## The hunt for a set minimum optical phonon frequency among crystals of space group P3m1

The search here runs through 13 crystals of space group P3m1, looking for a minimum optical phonon frequency of 110 cm⁻¹ within 4 cm⁻¹. Each candidate is calculated in turn with CHGNet 0.3.0+D3(BJ), using the chgnet package.

The table below lists the volume per atom of each candidate, taken from earlier calculations.

| candidate | volume per atom (Å³) |
|---|---|
| Zn2SeS | 21.1 |
| Al2GaN3 | 10.8 |
| ZnHgSeS | 24.2 |
| ZnCdTe2 | 31.1 |
| Al4Te2SeS | 25.3 |
| Mg2SeS | 24.0 |
| GaInP2 | 22.3 |
| MgZnSeS | 22.6 |
| ZnCdSeS | 23.9 |
| CdZnS2 | 22.1 |
| ZnCdSe2 | 25.5 |
| YAl2N3 | 12.8 |
| ScAl2N3 | 11.6 |

Among crystals of space group P3m1, a larger volume per atom has mostly gone together with a lower minimum optical phonon frequency in earlier results, and that pattern guides the search.

A calculation for YAl2N3 opens the search and yields 70 cm⁻¹. To bring the value up, a crystal with a smaller volume per atom is chosen: Al2GaN3, at 10.8 Å³. It gives 125 cm⁻¹. Joining the last two results with a straight line points to a volume per atom of roughly 11.3 Å³. That makes ScAl2N3, with 11.6 Å³, the next choice. It returns 109 cm⁻¹. This is the crystal the search was looking for, found after three runs.